**Screening crystals of three elements for a chosen shear modulus**

The task is to find, among 14 crystals of three elements, a crystal with a shear modulus of 95 GPa, give or take 4 GPa. We compute the candidates one by one with PET-OMat-S in UPET.

We already have the mean nearest-neighbour distance of every candidate from earlier calculations. The table shows them.

```json
[
  {"candidate": "Hf3VB4", "structure": "Pm", "mean nearest-neighbour distance (Å)": 2.12},
  {"candidate": "ThAsTe", "structure": "P4/nmm", "mean nearest-neighbour distance (Å)": 3.12},
  {"candidate": "Hf2Nb4C3", "structure": "C2/m", "mean nearest-neighbour distance (Å)": 2.21},
  {"candidate": "CoNiSn2", "structure": "P4/mmm", "mean nearest-neighbour distance (Å)": 2.74},
  {"candidate": "InAgSe2", "structure": "P4/nmm", "mean nearest-neighbour distance (Å)": 2.76},
  {"candidate": "FeCoB", "structure": "Amm2", "mean nearest-neighbour distance (Å)": 2.11},
  {"candidate": "ZrGaIr4", "structure": "F-43m", "mean nearest-neighbour distance (Å)": 2.75},
  {"candidate": "Nb2VB3", "structure": "I4/mmm", "mean nearest-neighbour distance (Å)": 2.21},
  {"candidate": "NaTiAs", "structure": "P4/nmm", "mean nearest-neighbour distance (Å)": 2.77},
  {"candidate": "NbV3O8", "structure": "P2/m", "mean nearest-neighbour distance (Å)": 1.93},
  {"candidate": "Y2GaN3", "structure": "I4/mmm", "mean nearest-neighbour distance (Å)": 2.20},
  {"candidate": "ScIn3Pt2", "structure": "R3m", "mean nearest-neighbour distance (Å)": 2.76},
  {"candidate": "Nb4AsP3", "structure": "C2", "mean nearest-neighbour distance (Å)": 2.56},
  {"candidate": "NbVSi2", "structure": "R-3m", "mean nearest-neighbour distance (Å)": 2.48}
]
```

In crystals of three elements, a lower shear modulus mostly goes with a larger mean nearest-neighbour distance, according to earlier results. This guides the search.

First candidate: ThAsTe, with 37 GPa.

This is too low, so we pick a crystal with a smaller mean nearest-neighbour distance: CoNiSn2, at 2.74 Å. It gives 8 GPa.

The result for CoNiSn2 moved away from the target, against the rule of thumb. So the mean nearest-neighbour distance is not all that counts. We continue. Since the result is too low, the next candidate has a smaller mean nearest-neighbour distance: FeCoB, at 2.11 Å, giving 116 GPa.

Above target. Hf2Nb4C3 has a larger mean nearest-neighbour distance, 2.21 Å, and gives 65 GPa.

A straight line through the last two results puts the target at a mean nearest-neighbour distance of about 2.15 Å. Of the remaining crystals, Hf3VB4 comes nearest (2.12 Å). It gives 159 GPa.

A line through the last two points suggests a mean nearest-neighbour distance of roughly 2.18 Å. Among those left, Y2GaN3 is closest at 2.20 Å and gives 97 GPa.

This is the crystal we wanted. We stop here.